**Biaxial strain in the (001) plane and the density of W2MoSi6 (C222)**

The question addressed here is at which biaxial strain in the (001) plane the density of W2MoSi6 (C222) comes to 8.77 g/cm³, allowing a deviation of 0.01 g/cm³. Calculations with PBEsol, run in VASP, are used to answer it. Calculations in this data set can be run only at -0.75, 0, +0.75 and +1.5 %, and no intermediate settings are available.

The initial run is made at −0.75 % and gives 8.86 g/cm³. The result up to here was too high. Given that stretching a crystal usually lowers its density, the appropriate next setting was 0 %, and it gave 8.77 g/cm³. This meets the target of 8.77 g/cm³ within the tolerance, and the search stopped after two runs in total.